### Choice of biaxial strain in the (100) plane for a target mean nearest-neighbour distance of Mg2AlCuSe4 (I-42m)

The aim is to find the biaxial strain in the (100) plane at which the mean nearest-neighbour distance of Mg2AlCuSe4 (I-42m) reaches 2.438 Å, within 0.001 Å. Calculations with AM05 in VASP are used. Results can be obtained for -3, -1.5, 0, +1.5 and +3 %, but not for intermediate or other settings.

We start at 0 % and obtain 2.453 Å. The current value is too high, and stretching a crystal usually moves its atoms apart. The search therefore moves to −1.5 %, which yields 2.446 Å. A straight line through the last two runs reaches the target at about −3.2 %. The nearest available setting, −3 %, gives 2.438 Å. This is within tolerance of the target, 2.438 Å, and the search ends after three runs.